## The electron affinity across films that contain chlorine and the search for a target value

Among 11 films that contain chlorine, we look for an electron affinity of 1.812 eV, within 0.200 eV, and run PBEsol in CP2K on one candidate at a time. The following table collects the band gap of the candidates, taken from earlier calculations.

| candidate | crystal structure | film | band gap (eV) |
|---|---|---|---|
| BaCl2(111) | fluorite | 12.5 Å | 5.3 |
| Li2BrCl(11-20) | – | 8 Å, Cl at the surface | 5.2 |
| Rb2PdCl6(111) | Fm-3m | 17.1 Å | 1.2 |
| Li3ICl2(100) | I4/mmm | 7.8 Å | 3.2 |
| Cu2AgCl3(100) | I-4m2 | 7.5 Å | 0.9 |
| Na5BrCl4(11-20) | R-3m | 6.0 Å | 3.7 |
| CaCl2(111) | fluorite | 11.5 Å | 5.1 |
| CsKCl2(110) | – | 9 Å, Cs at the surface | 4.0 |
| Cs5RbCl6(10-10) | P-3m1 | 8.4 Å | 3.4 |
| RbKCl2(110) | – | 9 Å, Rb at the surface | 4.3 |
| CsCuBrCl2(100) | Cmcm | 7.2 Å | 0.3 |

The choice follows a trend in earlier results for films that contain chlorine: a larger band gap usually comes with a smaller electron affinity.

1. For CsKCl2(110), the first candidate, we obtain an electron affinity of 0.713 eV.
2. The value falls short, so we move to Li3ICl2(100), with a smaller band gap of 3.2 eV. It returns 2.104 eV.
3. From a linear estimate, the target lies at a band gap of about 3.4 eV. Among the candidates left, Cs5RbCl6(10-10) is closest with 3.4 eV, giving 1.905 eV.

This crystal meets 1.812 eV, and the search concludes.